### Search over strain along [0001] under uniaxial stress for a target volume per atom of Co3IrRu3 (P3m1)

Calculations with PBE in VASP were used to find at which strain along [0001] under uniaxial stress the volume per atom of Co3IrRu3 (P3m1) came to 12.72 Å³, within 0.01 Å³. The calculations could be set up only at the following settings: -3, -2, -1 and 0 %.

The starting point was 0 %, where the value came out as 12.81 Å³. The value so far was too high. Since stretching a crystal usually gives it more volume, the next run used -1 %, which gave 12.75 Å³. The last step went the right way but not far enough, so the next run was at -2 %, further on. It gave 12.68 Å³. No setting met the target. The target of 12.72 Å³ lay between the results for the neighbouring settings -2 % and -1 %, but neither result was within the tolerance. The closest was -1 %, with 12.75 Å³. A straight line between the two results reaches the target at about -1.4 %.